SiGe2Sn3 (Imm2): finding the biaxial strain in the (001) plane that gives the wanted mean nearest-neighbour distance

At what biaxial strain in the (001) plane does the mean nearest-neighbour distance of SiGe2Sn3 (Imm2) reach 2.6080 Å, within 0.0020 Å? We answer this with r2SCAN calculations in VASP. Only a fixed set of settings can be run: -2, -1, 0, +1 and +2 %.

At -1 %, the first run gives 2.5859 Å. With the value too low, we look to what we know: stretching a crystal usually moves its atoms apart. This points to 0 %, which gives 2.5966 Å. The linear estimate from the last two runs is about +1.1 %. The nearest setting is +1 %. There we get 2.6076 Å. This is close enough to the target of 2.6080 Å, and we stop after three runs.